## Searching films that contain antimony for a target ionisation energy

Which of 13 films that contain antimony has an ionisation energy of 6.1 eV, within 0.2 eV? The ionisation energy is calculated with LDA in CP2K 2026.2 for one candidate at a time. The crystal structures had been relaxed with r2SCAN before these calculations.

For each candidate, earlier calculations give the band gap shown in the table.

```
candidate	crystal structure	film	band gap (eV)
InSb(10-10)	wurtzite	15.9 Å	0.29
Na3SbS4(001)	I-43m	14.2 Å	1.87
Al2Ga3InSb6(010)	Cm	13.1 Å	0.61
Al3Ga2Sb5(11-20)	R3m	8.7 Å	0.72
La2SbTe3(100)	P4/nmm	8.8 Å	0.20
In3SbAs2(100)	I-4m2	8.8 Å	0.58
CaZrNi2Sb2(11-20)	R3m	8.7 Å	0.19
Al2GaInSb4(010)	Cm	8.8 Å	0.77
BSbO4(110)	I4_1/amd	4.4 Å	1.43
RbSbF6(11-20)	R-3	15.5 Å	4.94
GaIn2Sb3(010)	Imm2	13.5 Å	0.25
CaZn2Sb2(10-11)	P-3m1	6.8 Å	0.52
NaSbO3(11-20)	R-3	10.7 Å	1.97
```

The choice is guided by earlier results for films that contain antimony: in these, a larger band gap mostly comes with a higher ionisation energy. The first candidate is CaZn2Sb2(10-11), and its ionisation energy comes out as 4.4 eV. Too low a result calls for a larger band gap, and Na3SbS4(001), with 1.87 eV, gives 6.2 eV. Since this is within the tolerance of the target value, this crystal is the one that was looked for, found after two runs.